Calculations with PBE in VASP 6.6.1 were used to find the strain along [111] under uniaxial stress giving La4Sb3 (I-43d) a volume per atom of 32.56 Å³, within 0.02 Å³. The set of settings was fixed in advance at -2.4, -1.6, -0.8 and 0 %, so runs could be made at these values only.

The search began at 0 %, which gave 32.71 Å³.

The value so far was too high. Since stretching a crystal usually gives it more volume, the next run used -1.6 %, which gave 32.53 Å³.

The runs at -1.6 % and 0 % lay on either side of the target, so -0.8 % came next, with 32.61 Å³.

The search stopped here with no setting inside the tolerance. The target, 32.56 Å³, lay between the results of the adjacent settings -1.6 % and -0.8 %, and neither was within the tolerance. Of the two, -1.6 % was closer, with 32.53 Å³. A straight line between the results met the target at about -1.30 %.